Using the unnamed code with r2SCAN, we calculate the net spin moment per atom of 11 crystals that contain cadmium one by one until one comes to 1.21 μB, within 0.07 μB. All crystals entered the calculations in structures previously relaxed with PBEsol.

For each candidate, the density of states near the Fermi level is known from earlier calculations and is shown below.

| candidate | structure | DOS within 0.2 eV of the Fermi level (states/eV per atom) |
|---|---|---|
| Cd2Co3Ni3N2 | Pmmm | 0.5 |
| Cd2Co3Ni3N2 | P4mm | 0.5 |
| GdCd | CsCl type | 0.6 |
| Cd2MoSiO6 | Fm-3m | 0.3 |
| CdCoO2 | R-3m | 1.0 |
| NdCdPd | P-62m | 1.3 |
| MnCdBi2 | P4/nmm | 0.6 |
| LuVCd | I4mm | 0.5 |
| CdCoPb2O4 | P4/mmm | 0.5 |
| Cd2Co3Ni3N2 | P-4m2 | 0.5 |
| SmCdPd | P-62m | 1.9 |

Earlier results for crystals that contain cadmium show that those with a higher density of states near the Fermi level mostly have a larger net spin moment per atom. This guides the choice of candidates.

We begin with Cd2Co3Ni3N2 (P-4m2), which gives 0.49 μB. This is too low, so the next candidate has a higher density of states near the Fermi level: CdCoO2, with 1.0 states/eV per atom. It gives 0.75 μB. A straight line through the last two results puts the target at a density of states near the Fermi level of about 1.9 states/eV per atom. Of the remaining candidates, SmCdPd comes nearest (1.9 states/eV per atom), and it gives 1.98 μB. A linear estimate from the last two results gives a density of states near the Fermi level of about 1.3 states/eV per atom. The closest remaining candidate is NdCdPd, at 1.3 states/eV per atom, which yields 1.23 μB. This is within the tolerance, so this crystal is the one sought.